Search over strain along [100] under uniaxial stress for a given density of GaInTeSe (Fmmm)

For GaInTeSe (Fmmm), we look for the strain along [100] under uniaxial stress at which the density equals 5.493 g/cm³ within a tolerance of 0.005 g/cm³. The answer is found by running PBE calculations in Quantum ESPRESSO at several settings. Runs can be carried out at 0, +1.2, +2.4 and +3.6 % and at no other settings.

A first calculation at +1.2 % returns 5.530 g/cm³.

The result up to here was too high. Given that stretching a crystal usually lowers its density, the appropriate next setting was +3.6 %, and it gave 5.445 g/cm³.

Drawing a straight line through the two most recent results puts the target at about +2.2 %. The closest setting that can be used is +2.4 %, which gives 5.490 g/cm³.

With 5.490 g/cm³ at +2.4 %, the target is met, after three runs in total.